Search for the biaxial strain in the (100) plane at which Cs2CdSnI6 (P4/m) reaches a given mean nearest-neighbour distance

For Cs2CdSnI6 (P4/m), the biaxial strain in the (100) plane is varied until the mean nearest-neighbour distance comes to 3.243 Å within 0.001 Å. Runs use GPAW 26.7.0 with PBE. The available settings are -0.75, 0, +0.75 and +1.5 %. Runs at other settings are not possible.

Starting at -0.75 %, the result is 3.234 Å. With the value too low, the search moves toward +0.75 % because stretching a crystal usually moves its atoms apart. That run gives 3.249 Å. From a straight line through the last two results, the target lies near +0.15 %. At 0 %, the closest available setting, the result is 3.243 Å. This is within the tolerance, so the search ends.